Calculations with PBE in VASP 6.6.1 are used to find the biaxial strain in the (001) plane at which the mean nearest-neighbour distance of NaLiCl2 (P4/mmm) equals 2.6330 Å within 0.0080 Å. Runs are restricted to -4.5, -3, -1.5 and 0 %, and the search is confined to these settings.

At 0 %, the first calculation gives 2.7285 Å.

It is known that stretching a crystal usually moves its atoms apart. Because the current value is too high, the next run used -1.5 % and obtained 2.6905 Å.

The last step went the right way but not far enough, so -3 % comes next. It gives 2.6495 Å.

Right direction, too small a step. The next run, at -4.5 %, gives 2.6086 Å.

No available setting meets the tolerance. The target of 2.6330 Å falls between the results of the adjacent settings -4.5 % and -3 %, with -3 % the closer at 2.6495 Å. By linear interpolation the target would be reached at about -3.6 %.